The aim here is to find the pressure at which Ta4WN4Cl4 (P3m1) has a density of 9.42 g/cm³, to within 0.05 g/cm³. The runs were done with vdW-DF-cx in SIESTA. Calculations are available only at the following settings: 0, 2, 4 and 6 GPa.

The first run, at 0 GPa, gives 8.49 g/cm³.

The value so far is too low. Since pressure raises the density, the next setting to try is 4 GPa, which gives 9.23 g/cm³.

That moved toward the target without reaching it. Going further, to 6 GPa, gives 9.43 g/cm³.

That meets the target within the tolerance, which ends the search after three runs.

The runs described in this entry are summarised below, in the order in which they were run.

| pressure (GPa) | density (g/cm³) |
|---|---|
| 0 | 8.49 |
| 4 | 9.23 |
| 6 | 9.43 |